# Finding a target electron affinity in films with (11-20) faces

Among 16 films with (11-20) faces, we look for an electron affinity of 3.42 eV within 0.06 eV. Candidates are run one after another, with PBE+D3 in GPAW. Before the calculations, the structures were relaxed with PBEsol. Here is the band gap of each candidate, taken from earlier calculations.

| candidate | crystal structure | film | band gap (eV) |
|---|---|---|---|
| AlInSbAs(11-20) | R3m | 6.5 Å | 0.25 |
| AlGa2SbAs2(11-20) | P3m1 | 8.3 Å | 0.85 |
| GaIn2P3(11-20) | P3m1 | 6.1 Å | 0.60 |
| Mg2ZnCdO4(11-20) | P3m1 | 6.6 Å | 1.76 |
| GaInSbAs(11-20) | P3m1 | 6.4 Å | 0.38 |
| BeSiP2(11-20) | R3m | 7.2 Å | 0.55 |
| BiSb3(11-20) | R3m | 6.6 Å | 0.24 |
| AlGaInP3(11-20) | P3m1 | 7.9 Å | 1.36 |
| SiC(11-20) | wurtzite | 9.2 Å, H-capped | 2.83 |
| Cd2H2BrClO2(11-20) | P3m1 | 9.2 Å | 2.70 |
| CdZnS2(11-20) | P3m1 | 3.9 Å | 2.72 |
| Zn2TeSe(11-20) | P3m1 | 8.3 Å | 1.99 |
| SrAl2Si2(11-20) | P-3m1 | 8.4 Å | 0.44 |
| SnGeSiC(11-20) | P3m1 | 7.4 Å | 0.31 |
| AlP(11-20) | wurtzite | 7.7 Å | 1.92 |
| In2SbP(11-20) | R3m | 8.8 Å | 0.95 |

We use a trend from earlier results for films with (11-20) faces: where the band gap is larger, the electron affinity is mostly smaller. The first candidate is BiSb3(11-20). Its electron affinity comes out as 4.10 eV. Above target. AlGaInP3(11-20) has a larger band gap, 1.36 eV, and gives 4.12 eV. For AlGaInP3(11-20), the value moved away from the target. The band gap does not explain everything, so we keep searching. Since the result is too high, the next candidate has a larger band gap: Cd2H2BrClO2(11-20), at 2.70 eV, giving 4.03 eV. Since the result is too high, the next candidate has a larger band gap: SiC(11-20), at 2.83 eV, giving 2.26 eV. That falls short. A smaller band gap should help, so we take CdZnS2(11-20) with 2.72 eV. It yields 3.42 eV. This crystal fits, and the search is done after five runs.